The question considered here is at which biaxial strain in the (0001) plane the minimum direct gap of ZnHgS2 (P3m1) reaches 1.38 eV, to within 0.01 eV. It is answered by calculations with HSE06@PBE in GPAW. Before these calculations, the structures were relaxed with a different method, PBEsol. The available settings are restricted to -3.6, -2.4, -1.2 and 0 %, and no intermediate values can be computed.

Starting at 0 %, one obtains 1.46 eV. The search began at a setting at the edge of the range, where the value proved too high. This leaves settings on a single side, of which -1.2 % comes next. Its result is 1.43 eV. A linear estimate from the last two results places the target near -3.2 %. The run is therefore made at -3.6 %, the closest setting available, and yields 1.32 eV. A straight line through the last two runs reaches the target at about -2.3 %. The nearest available setting is -2.4 %, which gives 1.39 eV. This value lies within the tolerance, so no further runs are needed.

For reference, every run is collected below in the order of execution.

| strain (%) | minimum direct gap (eV) |
|---|---|
| 0 | 1.46 |
| -1.2 | 1.43 |
| -3.6 | 1.32 |
| -2.4 | 1.39 |